Among 10 crystals of space group Pm, one with a maximum atomic spin moment of 3.7 μB is wanted, to within 0.1 μB. The maximum atomic spin moment is obtained for each candidate in turn with PBE, using Quantum ESPRESSO.

Values of the volume per atom for all candidates, obtained in earlier calculations, are collected in the table below.

\begin{tabular}{lr}
\hline
candidate & volume per atom (Å³) \\
\hline
CrFeCoMo3B4 & 10.029 \\
Co2Pd4SiGe2 & 14.288 \\
CoPtRu2Si4 & 13.510 \\
NaLiMn2Te4 & 29.972 \\
NaLiMn2Se4 & 23.862 \\
NaLiMn2S4 & 22.005 \\
Mg3Cu5O8 & 11.887 \\
Cr3FeCoMoB4 & 9.207 \\
ZnCd2CuO4 & 14.266 \\
MnCoTe2S2 & 18.680 \\
\hline
\end{tabular}

The choice is guided by earlier results for crystals of space group Pm: within that group, those with a larger volume per atom mostly show a larger maximum atomic spin moment.

1. The first candidate is NaLiMn2Te4, with a maximum atomic spin moment of 4.0 μB.
2. The value is too high. A crystal with a smaller volume per atom is taken next, NaLiMn2Se4 (23.862 Å³), and gives 3.7 μB.

This is the crystal sought, as its value is close enough to 3.7 μB.